Which biaxial strain in the (010) plane gives Sn4TeSe3 (Cmmm) the in-plane stress we want

The task is to find the biaxial strain in the (010) plane at which Sn4TeSe3 (Cmmm) has an in-plane stress of 1.69 GPa, within 0.30 GPa. I use r2SCAN calculations in VASP for it. The available runs cover -2.4, -1.2, +1.2 and +2.4 %, with nothing in between.

The first result, at -1.2 %, is -1.79 GPa. So far the value comes out too low. I choose +1.2 % next because more stretching needs more tensile stress, and it gives 1.53 GPa. It falls within the tolerance, which ends the search after two runs.